Screening crystals that contain scandium for a given volume per atom

Among 11 crystals that contain scandium, the search looks for a volume per atom of 27.725 Å³, allowing 0.700 Å³. Each candidate is calculated separately with PET-MAD-S 1.6+D3(BJ) in UPET 0.3.1. The mean atomic mass of every candidate is already known and is listed below.

```
candidate          mean atomic mass (u)
Sc3InN4 (Pmmm)                    38.21
YScN2 (C2/m)                      40.47
Sc4AlIn3N8 (Cm)                   41.46
YScN2 (P-1)                       40.47
Sc4Al2GaN7 (I4mm)                 28.68
YScN2 (P4/nmm)                    40.47
ScSb3Te4Se2 (Pm)                 107.86
YScInN3 (Imm2)                    48.45
Sc3Al2InN6 (Cm)                   32.31
ScInS2 (R-3m)                     55.97
YScAlN3 (Pmmm)                    33.81
```

Earlier results for crystals that contain scandium show that those with a higher mean atomic mass mostly have a larger volume per atom. This guides the choice of candidates. Run 1: Sc3Al2InN6, with a volume per atom of 10.491 Å³. The value is too low. The candidate ScSb3Te4Se2 has a higher mean atomic mass, 107.86 u, and its result is 30.395 Å³. This is too high, so the next candidate has a lower mean atomic mass: ScInS2, with 55.97 u. It gives 22.434 Å³. Total: three runs. Expected mean atomic mass of the wanted crystal, from the data and the guiding rule: 55.97 u to 107.86 u. No untried candidate lies within these bounds, so the search closes here. The closest result was that of ScSb3Te4Se2, with 30.395 Å³.